The task is to pick from 8 crystals of space group P-6m2 that contain tellurium the one whose formation energy comes within 0.040 eV/atom of -0.604 eV/atom. Calculations with PET-OMat-S in UPET are run for one candidate at a time. We start from what earlier calculations have already established, namely the mean nearest-neighbour distance of each candidate, given in the table that follows.

```
candidate,mean nearest-neighbour distance (Å)
La2MgP2Te,2.7194
Y2MgTe4,2.8911
Na6TeC,2.7364
La2BeSb2Te,2.7683
Pb6TeSe5,3.0456
Fe2TeSe,2.5734
Zn2TeSe,2.7620
Ca3Te2Se,3.1230
```

Earlier results for crystals of space group P-6m2 that contain tellurium show that mean nearest-neighbour distance and formation energy mostly move in opposite directions, so that a larger mean nearest-neighbour distance tends to go with a smaller value of formation energy. We use this to guide the choice among the candidates.

We start with Zn2TeSe, for which the calculation gives -0.250 eV/atom.

This is too high, so we turn to a crystal with a larger mean nearest-neighbour distance: Y2MgTe4, whose mean nearest-neighbour distance is 2.8911 Å. It gives -1.032 eV/atom.

From a linear estimate through the last two results, the target should lie at a mean nearest-neighbour distance near 2.8204 Å. Of the candidates still open, La2BeSb2Te at 2.7683 Å is nearest. It gives -0.618 eV/atom.

This crystal is therefore the one we were looking for.